To find a crystal with an ionisation energy of 6.429 eV (within 0.100 eV) among 14 films with (100) faces, I ran PBEsol calculations in VASP 6.6.1, one candidate after another.

Here are the mean nearest-neighbour distances of the candidates, as known from previous calculations:

```
candidate,crystal structure,film,mean nearest-neighbour distance (Å)
AlIn2SbP2(100),Imm2,6.3 Å,2.507
In2CuPS2(100),I-4m2,4.0 Å,2.360
AgAuTe(100),Cmcm,6.6 Å,2.667
AlGa4AsP4(100),Imm2,5.8 Å,2.353
AlGa2AsP2(100),I-4m2,7.8 Å,2.353
NbCrO4(100),I-4m2,3.9 Å,1.875
ZnCd2SeS2(100),Imm2,4.1 Å,2.342
MgSiO3(100),–,"12 Å, O at the surface",1.711
Al2O3(100),C2/m,22.9 Å,1.791
HfSiO4(100),P4/nbm,10.1 Å,1.745
MgGeO3(100),C2/m,16.0 Å,1.867
SnPbOF2(100),Pmmn,15.9 Å,2.244
Ag2Se(100),Cmcm,4.6 Å,2.476
NaNiO2(100),C2/m,5.0 Å,1.926
```

I chose candidates with one trend in mind: in earlier results for films with (100) faces, those with a larger mean nearest-neighbour distance tend to have a lower ionisation energy. The search began with AlGa4AsP4(100), giving 5.331 eV. With the result too low, I turned to NaNiO2(100), which has a smaller mean nearest-neighbour distance (1.926 Å), and obtained 6.474 eV. So this is the crystal in question, and the search ended after two runs.